Which of 12 crystals that contain platinum has a density of states near the Fermi level of 0.932 states/eV per atom, within 0.050 states/eV per atom? The density of states near the Fermi level is calculated with r2SCAN in the unnamed plane-wave code, one candidate at a time.

Mean nearest-neighbour distance for each candidate, from earlier calculations:

```
candidate	structure	mean nearest-neighbour distance (Å)
Fe2PtSi	F-43m	2.55
Al3NiPtRu	P4mm	2.54
PtIr3	P-6m2	2.70
Li2InPt	F-43m	2.74
Au2PdPt	P-6m2	2.81
V2Zn5Pt	C222	2.65
LiMgPt6	P4/mmm	2.73
YPtSn	half-Heusler	2.87
HfPtRuSi2	I-4m2	2.46
Pd2Pt	I4/mmm	2.77
PtRh	P-3m1	2.68
Pt3Ir	P-6m2	2.74
```

For crystals that contain platinum, a larger mean nearest-neighbour distance has mostly gone with a higher density of states near the Fermi level in earlier results. This guides the choice here. First candidate: Au2PdPt, density of states near the Fermi level 0.506 states/eV per atom. Since the last result is too low, tried YPtSn (a larger mean nearest-neighbour distance, 2.87 Å) and got 0.962 states/eV per atom. This is the crystal sought (target 0.932 states/eV per atom). Search stopped after two runs.